Searching crystals of space group I-42d for a set formation energy

Among 10 crystals of space group I-42d, the aim was a formation energy of -0.09 eV/atom to within 0.02 eV/atom. Each candidate was calculated in turn with SevenNet-l3i5+D3(BJ) in SevenNet.

From earlier calculations, the candidates had the following values of mean nearest-neighbour distance:

| candidate | mean nearest-neighbour distance (Å) |
|---|---|
| SnO2 | 1.968 |
| ZnPbP2 | 2.447 |
| ZnGeP2 | 2.336 |
| CdSnAs2 | 2.636 |
| GaAgSe2 | 2.482 |
| AgGaS2 | 2.351 |
| CdSiAs2 | 2.433 |
| CdGeAs2 | 2.500 |
| SnTe2 | 2.805 |
| SnSe2 | 2.567 |

For crystals of space group I-42d, a larger mean nearest-neighbour distance had mostly come with a higher formation energy in earlier results, so the search followed that trend.

The search began with ZnGeP2, at -0.19 eV/atom. The result was below the target, so AgGaS2 came next, at a larger mean nearest-neighbour distance of 2.351 Å. It gave -0.58 eV/atom. Contrary to the rule of thumb, AgGaS2 took the result further from the target. The mean nearest-neighbour distance alone did not decide the outcome, and we continued. Since the result was too low, we chose CdSnAs2, with a larger mean nearest-neighbour distance of 2.636 Å. It gave -0.09 eV/atom. This was the crystal being looked for, and the search ended there.